**Density of SiO2 (rutile) as a function of biaxial strain in the (001) plane**

Search for the biaxial strain in the (001) plane that brings the density of SiO2 (rutile) to 4.372 g/cm³, within 0.020 g/cm³. The values are calculated with PBE+D3(BJ) in SIESTA. The calculations can be done at -3, -1.5, 0, +1.5 and +3 % and at no other setting.

The search begins at −1.5 %, with a result of 4.269 g/cm³. Because stretching a crystal usually lowers its density and the current value is too low, the next setting to try is −3 %. This yields 4.364 g/cm³. The target was 4.372 g/cm³. This result is within the tolerance, so the search ends.